Finding the pressure that gives FeCo (Cmmm) the wanted lattice parameter b

Using EAM in LAMMPS, we look for the pressure at which the lattice parameter b of FeCo (Cmmm) equals 3.9810 Å to within 0.0020 Å. Keep in mind that calculations are available only at 0, 2, 4, 6 and 8 GPa, so the answer has to be one of these settings.

At 0 GPa, the first calculation yields 4.0152 Å. So far the result is too high. Recall that pressure usually shortens the lattice parameters. Following that, we try 2 GPa next and obtain 4.0036 Å. Drawing a straight line through the last two results, we expect the target at about 5.9 GPa. The nearest setting we can use is 6 GPa, and it gives 3.9813 Å. That is close enough to the target of 3.9810 Å, and the search ends after three runs.